Calculations with VASP at the PBEsol level were used to find the pressure for which the lattice parameter a of GeSnSeS (R3m) lies within 0.01 Å of 3.84 Å. Only a fixed set of settings could be run, namely 0, 2, 4 and 8 GPa.

My first calculation was made at 0 GPa and gave 3.98 Å. The last result was too high, and because pressure usually shortens the lattice parameters, the following run used 4 GPa. It returned 3.91 Å. A linear estimate from the last two results puts the target near 8.0 GPa. I used the closest available setting, 8 GPa, which gave 3.85 Å. With this value inside the tolerance, I ended the search, having made three runs.